Which of 9 crystals of space group P1 has a formation energy of -0.21 eV/atom, within 0.02 eV/atom? You calculate the formation energy for one candidate at a time with PBEsol in GPAW 26.7.0. Previous calculations supply the mean nearest-neighbour distance of all candidates, listed below.

```
candidate,mean nearest-neighbour distance (Å)
Ge6Te5S,2.7090
SiO2,1.6305
Si3SnSe4S4,2.2146
AlGa3Te2Se2S2,2.3890
Al3Ga2InAs6,2.4691
GeSnBi2Te5,2.9371
SiGeSnPb2C3,2.0971
Ge5Te2Se2S,2.6257
Li2AlGa2Ge,2.6151
```

For crystals of space group P1, previous calculations show that mean nearest-neighbour distance and formation energy mostly rise together. A larger mean nearest-neighbour distance thus points to a higher formation energy, and we choose accordingly.

For Al3Ga2InAs6, the first candidate, you obtain -0.35 eV/atom.

The result lies below the target. You move to a larger mean nearest-neighbour distance and pick Ge5Te2Se2S (2.6257 Å), which yields -0.18 eV/atom.

The last two points suggest, on a straight line, a mean nearest-neighbour distance of roughly 2.5981 Å. Among the remaining crystals Li2AlGa2Ge is closest, at 2.6151 Å. Its result is -0.20 eV/atom.

The value is close enough to -0.21 eV/atom, so this crystal is the answer.